### Search over thickness of a film with (110) faces for the electron affinity of HfNF (half-Heusler)

At which thickness of a film with (110) faces does HfNF (half-Heusler) have an electron affinity of 1.68 eV, within 0.01 eV? To be answered by HSE06@PBE calculations in GPAW. Input structures: relaxed with PBEsol. Runs are available only at 5.4, 9.1, 12.7 and 16.3 Å.

Start at 12.7 Å. Result: 1.45 eV. Low by more than the tolerance. Second point at 5.4 Å: 1.68 eV. Result 1.68 eV at 5.4 Å, within tolerance. Search ends.